Which of 14 crystals that contain magnesium has a refractive index of 2.09, within 0.03? To find out, we calculate the refractive index with r2SCAN in the unnamed code, one candidate at a time.

The table below lists the band gap for each candidate, taken from earlier calculations.

```
candidate           band gap (eV)
SrMgC4 (Cmmm)               2.309
MgTe (wurtzite)             3.163
MgZn3S4 (P-43m)             2.941
Mg2PbTe2Se (Cm)             1.502
CsMgBr3 (P6_3/mmc)          4.939
Mg2SiGeN4 (P2_1)            4.056
MgS (P3m1)                  4.136
MgZnSiGeP4 (I-4)            1.583
Mg2ZnHgTe3S (Cm)            1.455
La2MgGeO6 (R-3)             4.885
MgSe (NiAs type)            3.131
Mg2SnO4 (spinel)            2.728
Mg3SeS2 (Cmcm)              3.735
MgGa2TeSe3 (P1)             2.194
```

Our choice was guided by earlier results for crystals that contain magnesium, which show that those with a larger band gap mostly have a lower refractive index.

The first candidate is MgS, and its refractive index comes out as 1.94. The result is below the target. Following the rule of thumb, we turn to a smaller band gap and try Mg3SeS2 (3.735 eV), which gives 2.28. From a linear estimate based on the last two results, a band gap of about 3.959 eV should reach the target. The best match left is Mg2SiGeN4, at 4.056 eV, which gives 2.09. With this result the crystal meets the requirement, and the search stops.